The volume per atom of Ba2N (R-3m) depends on the pressure, and the task is to find the setting at which it equals 34.6 Å³ within 0.1 Å³. All calculations use r2SCAN in VASP 6.6.1. Runs can be carried out only at 0, 0.5, 1 and 2 GPa, so the answer has to be found among these settings.

The initial run is made at 1 GPa and gives 33.9 Å³.

So far the value is too low. Since pressure lowers the volume per atom, the next setting should lie on the side that corrects this, and 0.5 GPa was chosen. It gave 34.6 Å³.

This result lies close enough to the target, so no further runs are needed.